### Adjusting the pressure to set the mean nearest-neighbour distance of W3Mo5N8 (P-3m1)

We seek the pressure at which W3Mo5N8 (P-3m1) has a mean nearest-neighbour distance of 2.1466 Å, to within 0.0009 Å, and determine it with vdW-DF-C09 calculations in SIESTA. We are restricted to the settings 0, 3, 6 and 12 GPa, since these are the only ones for which calculations can be run.

We begin at 0 GPa and obtain 2.1544 Å. It helps here to recall that pressure usually brings the atoms closer together. The value obtained so far is too high, so the next run uses 6 GPa, on the side this indicates, and yields 2.1447 Å. The results at 0 GPa and 6 GPa now bracket the target. A run at 3 GPa, between them, gives 2.1493 Å. Neither 3 GPa nor 6 GPa gives a result within the tolerance, although the target of 2.1466 Å lies between them and they are neighbours among the available settings. Of the two, 6 GPa is closer, at 2.1447 Å. Drawing a straight line between the two results, one reaches the target at about 4.8 GPa.